## The biaxial strain in the (0001) plane at which LaAgNCl (R3m) reaches a chosen density

At which biaxial strain in the (0001) plane does the density of LaAgNCl (R3m) reach 6.26 g/cm³, within 0.01 g/cm³? To answer this I ran calculations with LDA in CP2K. The calculations can only be carried out at 0, +1, +2 and +3 %, so the answer is limited to these settings.

A first run at 0 % gave a value of 6.40 g/cm³. It is known that stretching a crystal usually lowers its density. As the value was too high, the next run used +1 %, and the result was 6.35 g/cm³. On a straight line through the two latest runs, the target falls at about +2.8 %. The run at +3 %, the closest available, gave 6.26 g/cm³. As this is within the tolerance, no further runs were needed. The search took three runs in total.